# Determination of the strain along [0001] under uniaxial stress that sets the mean nearest-neighbour distance of GaN (wurtzite)

For GaN (wurtzite), the strain along [0001] under uniaxial stress is varied until the mean nearest-neighbour distance equals 1.958 Å within 0.001 Å. Each run uses PET-OMat-S in UPET 0.3.1. Only the settings -1.6, -0.8, 0, +0.8 and +1.6 % are accessible to the calculations.

The search starts at 0 %, which gives 1.967 Å.

With the result too high, the search turns to the side indicated by physics: stretching a crystal usually moves its atoms apart. Accordingly, −0.8 % is run next and returns 1.965 Å.

Continuing in the same direction, the next run is at −1.6 %. It gives 1.959 Å.

This is within the tolerance of the target, and the search stops after three runs.

All runs are collected in the following table in chronological order.

| strain (%) | mean nearest-neighbour distance (Å) |
|---|---|
| 0 | 1.967 |
| −0.8 | 1.965 |
| −1.6 | 1.959 |